# Finding the biaxial strain in the (0001) plane at which CdHgS2 (R3m) reaches a chosen volume per atom

At what biaxial strain in the (0001) plane does the volume per atom of CdHgS2 (R3m) come to 25.79 Å³, within 0.07 Å³? Calculations with PBE in VASP will settle this. The calculations are limited to a fixed set of settings, namely -2.4, -1.2, 0, +1.2 and +2.4 %, and no values in between are available.

A first run at 0 % yields 26.55 Å³. The value so far is too high. Since stretching a crystal usually gives it more volume, the next setting should lie on the side this indicates, and so we take -1.2 %, which gives 26.18 Å³. A straight line through the last two runs reaches the target at about -2.5 %. The nearest available setting is -2.4 %, and it gives 25.81 Å³. That lies within the tolerance of the target, so the search ends here.